The pressure at which AgW3 (Cmmm) attains a prescribed lattice parameter c

The aim is to determine the pressure at which the lattice parameter c of AgW3 (Cmmm) reaches 9.04 Å to within 0.01 Å. The question is addressed through calculations with PBEsol in GPAW. Runs were possible at 0, 1.5, 3 and 4.5 GPa only, and the discussion below is confined to these settings.

Beginning at 0 GPa, the first run returns 9.11 Å. At 1.5 GPa, the calculation gives 9.08 Å. This setting was selected because the preceding value was too high and because pressure usually shortens the lattice parameters. From the last two runs, a linear estimate gives about 3.5 GPa. Of the available settings, 3 GPa lies closest, and it yields 9.06 Å. A straight line through the last two results reaches the target at about 4.5 GPa. The nearest available setting is 4.5 GPa, which gives 9.04 Å. This is sufficiently close to the target value of 9.04 Å, and the search ends here.